**Selecting from crystals of space group P4_2/m by maximum atomic spin moment**

The aim is to find, among 9 crystals of space group P4_2/m, one with a maximum atomic spin moment of 4.38 μB (tolerance 0.10 μB). Each candidate is calculated in turn with PBE+U in VASP. Each candidate's volume per atom, from earlier calculations:

```
candidate  volume per atom (Å³)
Cs2V4O9                   17.82
FeOF                      11.31
Cs2Cr4O9                  17.52
Rb2Cr4O9                  16.68
K2Cr4O9                   16.08
Rb2V4O9                   16.99
Rb2Mn4O9                  16.50
YFeF6                     12.56
K2Mn4O9                   15.94
```

Among crystals of space group P4_2/m, a larger volume per atom has mostly gone with a smaller maximum atomic spin moment in earlier results. The choice follows this. We start with K2Cr4O9, which gives 2.13 μB. Below the target, hence YFeF6 next, whose volume per atom of 12.56 Å³ is smaller. Result: 4.45 μB. The target, 4.38 μB, is met within tolerance, so the search ends with this crystal after two runs.